The aim is to find the pressure at which the band gap of Sc2AlInO6 (R3) reaches 4.026 eV, within 0.010 eV. Calculations with PBEsol in the unnamed code are used to answer this. Runs can be carried out at 0, 2, 4 and 6 GPa, and at no other settings.

At 0 GPa, the initial calculation yields 3.793 eV. Because the opening run at the extreme end of the range already produced a value below the target, the search could move in one direction only. At 2 GPa the result was 3.872 eV.

A straight line through the last two runs reaches the target at about 5.9 GPa. The nearest available setting is 6 GPa, which gives 4.019 eV. In total three runs were needed, as this result falls within the tolerance.